We look for the biaxial strain in the (11-20) plane at which SiC (wurtzite) has a density of 3.09 g/cm³, within 0.01 g/cm³. The runs use MACE-MPA-0 in MACE. We can only run the calculations at -2, -1, 0, +1 and +2 %.

We start at -2 %. The result is 3.23 g/cm³.

So far the result is too high. We know that stretching a crystal usually lowers its density. This points to 0 %, which gives 3.13 g/cm³.

The linear estimate is about +0.8 %. We use +1 %, the nearest setting, and obtain 3.08 g/cm³.

That matches 3.09 g/cm³ within the tolerance, and the search is done.